Finding the thickness of a hydrogen-capped film with (010) faces that gives Si3Sn (Fmm2) a chosen minimum direct gap

This section determines the thickness of a hydrogen-capped film with (010) faces that brings the minimum direct gap of Si3Sn (Fmm2) to 0.71 eV within 0.06 eV. The calculations use r2SCAN in the unnamed code. The calculations cover only the settings 4.8, 9.6, 14.5 and 19.3 Å.

At 9.6 Å, the starting point, the calculation yields 1.17 eV. We are above the target but cannot yet tell which way to move, so we calculate at 19.3 Å as well. This gives 0.71 eV. Here the result reaches the target of 0.71 eV within the tolerance, and the search ends.